Goal: one of 12 crystals that contain titanium with a maximum zone-centre phonon frequency without LO shift of 349.55 cm⁻¹, within 30.00 cm⁻¹. Candidates are calculated singly with PET-OMat-S+D3(BJ) in UPET 0.3.1. The table gives the mean nearest-neighbour distance of each candidate, taken from earlier calculations.

```
candidate          structure  mean nearest-neighbour distance (Å)
TiZnWO6                   Cm                               1.8504
TiBrCl                P4/nmm                               2.7573
TiSn3Se5S3                Pm                               2.5908
HfTiCl8                   P2                               2.3156
TiCoBi          half-Heusler                               2.5793
SrTiO3      cubic perovskite                               2.1202
Ti2InNi2P                R3m                               2.3615
HfTiS4                  P3m1                               2.4783
TiSi5N8                  I-4                               1.7512
BaTiO3                   R3m                               2.0647
TiZnO3                Pna2_1                               1.9120
Li2TiWO6                  R3                               1.8995
```

Earlier results for crystals that contain titanium show that those with a larger mean nearest-neighbour distance mostly have a smaller value of maximum zone-centre phonon frequency without LO shift. I use this to choose the next candidate. The first candidate is BaTiO3, with a maximum zone-centre phonon frequency without LO shift of 528.00 cm⁻¹. Too high, so I move to a larger mean nearest-neighbour distance and pick HfTiCl8 (2.3156 Å). The result is 443.50 cm⁻¹. Drawing a straight line through the last two points, I expect the target near a mean nearest-neighbour distance of 2.5946 Å. I take TiSn3Se5S3, at 2.5908 Å the nearest one left, and get 315.22 cm⁻¹. A straight line through the last two results puts the target at a mean nearest-neighbour distance of about 2.5172 Å. Of the candidates left, HfTiS4 comes nearest, with 2.4783 Å, and it gives 354.59 cm⁻¹. That matches the target of 349.55 cm⁻¹ within the tolerance, and I stop after four runs.